For GaInAsP (R3m), we look for the biaxial strain in the (0001) plane that gives a maximum zone-centre phonon frequency without LO shift of 320.25 cm⁻¹ within 0.50 cm⁻¹, using LDA calculations in VASP 6.6.1. Runs are possible only at -1.5, -0.75, 0, +0.75 and +1.5 %, and the search therefore stays within this set.

The first run, at 0 %, gives 322.35 cm⁻¹.
Too high. A single run gives no direction, so we add a run at -0.75 %, which yields 324.51 cm⁻¹.
A straight line through the last two runs reaches the target at about +0.73 %. The nearest available setting is +0.75 %, and it gives 320.13 cm⁻¹.
That meets the tolerance, so no further run is needed.

Below we list the runs described so far, one row per run, in order of execution.

```
strain (%)  max. phonon at Γ, no LO shift (cm⁻¹)
0                                         322.35
-0.75                                     324.51
0.75                                      320.13
```